Which biaxial strain in the (001) plane gives Si2GeN4 (Pm) a band gap of 3.532 eV, within 0.020 eV? Runs with PBE in VASP are used to find it. Runs are available only at -2, -1, 0, +1 and +2 %.

The first run, at +1 %, gives 3.221 eV.

The value falls short of the target. With only one run the direction is unclear. At +2 %, the second run gives 3.046 eV.

From a straight line through the last two runs, the target lies at about −0.8 %. At −1 %, the nearest setting, the result is 3.490 eV.

The result is closer but not yet there. A run further on, at −2 %, gives 3.536 eV.

This is within the tolerance of the target, so the search stops.

The runs, interpolated, reach exactly 3.532 eV at about −1.91 %.